Finding a crystal with a set band gap among crystals of three elements

This section searches 14 crystals of three elements for a band gap of 1.27 eV, within 0.20 eV. Each candidate is calculated in turn with HSE06@PBE in GPAW. Before these calculations, all structures were relaxed with r2SCAN. Each candidate appears below with its known mean atomic mass.

```
candidate,structure,mean atomic mass (u)
Si3CO8,Fmm2,19
MgSiO3,C2/c,20
GaAlAs2,Pmc2_1,62
Y3AlO6,Cmc2_1,39
SrCO3,R-3c,30
Cs2SnAs2,Ibam,107
HfSnO4,P-42_1m,60
AlB2N3,Cc,15
MgCdSe2,R3m,74
K2SnCl6,P4/mnc,46
AlInAs2,Cm,73
Na2PtH6,Fm-3m,27
Na3BN2,P2_1/c,18
YAlF6,P4/mmm,29
```

The choice of candidates is guided by earlier results. For crystals of three elements, those with a higher mean atomic mass mostly have a smaller band gap. The first run is for GaAlAs2. It gives 1.69 eV. The value is above the target. The next candidate should have a higher mean atomic mass. AlInAs2 has 73 u, and it gives 1.29 eV. The result for AlInAs2 is 1.29 eV. This meets the target.